Finding the biaxial strain in the (110) plane that gives LiCl (rock salt) its wanted density

The aim is to find the biaxial strain in the (110) plane at which LiCl (rock salt) attains a density of 2.019 g/cm³, to within 0.007 g/cm³. Calculations with PBE+D4 in CP2K provide the answer. Only the settings 0, +1.5, +3 and +4.5 % enter the calculations, so the answer must come from among them.

Starting at 0 %, we find 2.119 g/cm³. The search now has a value that is too high. Because stretching a crystal usually lowers its density, it turns to +1.5 %, and this run produces 2.071 g/cm³. Drawing a straight line through the two latest results puts the target near +3.1 %. At +3 %, the closest setting on offer, the result is 2.024 g/cm³. With this result inside the tolerance, the search concludes.

The next table sets out each of these runs in the order in which they were performed.

```
strain (%)	density (g/cm³)
0	2.119
1.5	2.071
3	2.024
```